This section looks for the share of B replaced by Ga that gives InBSb2 (P3m1) a lattice parameter c of 7.2968 Å, within 0.0100 Å. All runs use r2SCAN in VASP 6.6.1. Calculations are available only at 0, 25, 50, 75 and 100 %.

The first run is at 50 %. It gives 7.2115 Å. The result is too low. A single run cannot show the direction. The next run is at 100 %, and it gives 7.4004 Å. The last two runs define a straight line. It meets the target at about 73 %. The next run is at 75 %, the nearest available setting, and gives 7.2941 Å. This value is close enough to the target. The search is complete.